At what biaxial strain in the (010) plane does the mean nearest-neighbour distance of TaNbAl2O8 (Cm) reach 1.869 Å, within 0.002 Å? Calculations with SevenNet-l3i5 in SevenNet answer this. Only a limited set of settings is available. It consists of -2.4, -1.2, 0, +1.2 and +2.4 %.

First try: 0 %. This gives 1.882 Å.

Our value is too high. Because stretching a crystal usually moves its atoms apart, the search moves toward -1.2 %. That run gives 1.869 Å. Close enough. The target of 1.869 Å is reached, and the search ends after two runs.